### How to set the thickness of a film with (110) faces so that AlCo (CsCl type) reaches a chosen density of states near the Fermi level

The question is at which thickness of a film with (110) faces the density of states near the Fermi level of AlCo (CsCl type) reaches 0.854 states/eV per atom, within 0.020 states/eV per atom. I answered it with PBE calculations in FLEUR. Before these calculations, the structures had been relaxed with a different method, PBEsol. You can't pick an arbitrary value here. Runs are possible only at 6, 8, 10 and 12 Å.

The run at 8 Å is the starting point, and it yields 0.704 states/eV per atom. This falls short of the target. To find out which way to move, the next run is at 10 Å, and it comes out at 0.589 states/eV per atom. Wrong direction. Trying the other side, at 6 Å, gives 0.844 states/eV per atom. The result is within the tolerance around the target, which ends the search after three runs.